The question is this. At which share of Ni replaced by Pd does the volume per atom of CoNi3Si2Ge2 (Pm) reach 14.10 Å³, within 0.10 Å³? We answer it with calculations using SevenNet-0 in SevenNet 0.13.0. The available settings are limited to 0, 33.3, 66.7 and 100 %. Other settings cannot be computed.

The search begins at 100 %, and this run gives 15.02 Å³.
The first setting tried was the outermost one available. The value it produced was too high. Only one direction is left open. The next run uses 66.7 % and returns 14.12 Å³.
This meets the target of 14.10 Å³ within the tolerance. The search took two runs.